## Screening crystals that contain aluminium by maximum zone-centre phonon frequency without LO shift

PET-OMat-S calculations in UPET are run on 9 crystals that contain aluminium, one at a time, until one shows a maximum zone-centre phonon frequency without LO shift of 242.38 cm⁻¹ within 10.00 cm⁻¹. From earlier calculations, the candidates have the following volumes per atom:

| candidate | structure | volume per atom (Å³) |
|---|---|---|
| AlGa7Pt4 | Amm2 | 18.0 |
| Al6Se7 | P2_1/m | 21.7 |
| Ti8Al2C3N3 | P3m1 | 11.8 |
| HfTaAl3C4 | P-6m2 | 11.6 |
| Ti4Al7Pt | Pmmm | 15.8 |
| HfCrAlC | P6_3mc | 13.9 |
| NbAlC2 | P4/mmm | 10.8 |
| Sr3Hf3Al2C2 | P-4m2 | 22.9 |
| Nb2Al3Pt | P6_3/mmc | 15.9 |

Among crystals that contain aluminium, a larger volume per atom has mostly gone with a lower maximum zone-centre phonon frequency without LO shift in earlier results, and the search uses this. For NbAlC2, the first candidate, the calculated maximum zone-centre phonon frequency without LO shift is 602.91 cm⁻¹. The last result is above the target, so AlGa7Pt4 follows, whose volume per atom of 18.0 Å³ is larger. It yields 248.42 cm⁻¹. This is the crystal the search was looking for. It took two runs.